Here the question is which of 14 crystals of space group R-3 reaches a band gap of 3.95 eV within 0.20 eV, answered by calculating one candidate at a time with PBE in the unnamed plane-wave code. From earlier calculations, the formation energy is already known for every candidate. These values are collected below.

\begin{tabular}{lr}
\hline
candidate & formation energy (eV/atom) \\
\hline
SnSb7 & 0.108 \\
VMnB2O6 & -2.154 \\
Ba2BiSbO6 & -2.010 \\
Ba2LaSbO6 & -2.590 \\
Ba2TaBiO6 & -2.535 \\
Li2TaSbO6 & -2.154 \\
MgSnO3 & -2.055 \\
PdPtF6 & -1.221 \\
VMnB2S6 & -0.459 \\
Li2NbSbO6 & -2.083 \\
VMnB2Se6 & -0.204 \\
TiCoO3 & -2.078 \\
Li2NbVO6 & -2.357 \\
AlGaO3 & -2.383 \\
\hline
\end{tabular}

In earlier results for crystals of space group R-3, a higher formation energy usually came with a smaller band gap. Candidates were selected with this in mind. The first candidate is Ba2BiSbO6, with a calculated band gap of 1.81 eV. Since the value is below the target, the next choice is Ba2LaSbO6, whose formation energy is lower at −2.590 eV/atom. The result is 3.85 eV. The search thus ends with this crystal, which meets the target within the tolerance.